For SiO2 (rutile), we look for the strain along [100] under uniaxial stress at which the minimum direct gap equals 5.59 eV within a tolerance of 0.01 eV. The answer is found by running PBEsol+D3 calculations in GPAW 26.7.0 at several settings. Structural relaxation was done in a separate, earlier step with r2SCAN, and the values here were computed on the resulting structures. Because runs are possible only at -3, -2, -1 and 0 %, any setting outside this list lies beyond what the data set can address.

The initial run is made at 0 % and gives 5.53 eV. The search began at one end of the settings, where the result turned out too low. Only one direction was left open after that, and the following run, at −2 %, gave 5.66 eV.

A linear estimate from the last two runs places the target near −0.9 %, so the next run is made at the nearest available setting, −1 %. It yields 5.59 eV. The result falls within the tolerance around the target 5.59 eV, which ended the search after three runs.